**Adjusting the strain along [010] under uniaxial stress to reach a required density of Ti6CN5 (P2/m)**

At which strain along [010] under uniaxial stress does the density of Ti6CN5 (P2/m) come to 5.505 g/cm³, within 0.006 g/cm³? This was determined from GFN1-xTB calculations in tblite. It should be kept in mind that calculations are possible at -3, -1.5, 0, +1.5 and +3 % and at no other settings.

The first run, at 0 %, gives 5.486 g/cm³.

The value so far is too low. Since stretching a crystal usually lowers its density, the next run uses -1.5 %, which gives 5.517 g/cm³. No setting was found that meets the tolerance. The target of 5.505 g/cm³ lies between the results for the neighbouring settings -1.5 % and 0 %, but neither result falls within tolerance. The closest is -1.5 %, with 5.517 g/cm³. A straight line between the two results reaches the target at about -0.9 %.